The task is to pick, from 11 crystals of space group R3m, the one whose effective electron mass is 0.39 mₑ within 0.02 mₑ. We work through the candidates one by one, using r2SCAN in VASP 6.6.1. Before we start, it helps to look at the band gap of each candidate, which is known from earlier calculations.

| candidate | band gap (eV) |
|---|---|
| YAlGa2N4 | 1.27 |
| AlIn4As3P2 | 0.61 |
| Zn3CdTeSe3 | 1.31 |
| Cs3RbLi2In2Br12 | 2.75 |
| NaGeI3 | 1.24 |
| Mg2Zn2CdO5 | 1.04 |
| Cd7Te5Se2 | 0.72 |
| Al7Sb2As5 | 0.79 |
| Sn4Se3S5 | 0.96 |
| Mg3PbS4 | 1.75 |
| Zn3CdO4 | 0.50 |

A useful pattern from earlier results: among crystals of space group R3m, a larger band gap mostly comes with a larger effective electron mass. We will use this as a guide. Starting with Zn3CdO4, we get an effective electron mass of 0.12 mₑ. The result is below the target. Following the rule of thumb, we move to a larger band gap and choose YAlGa2N4 (1.27 eV), which gives 0.38 mₑ. This lies within the tolerance, so the search ends with this crystal.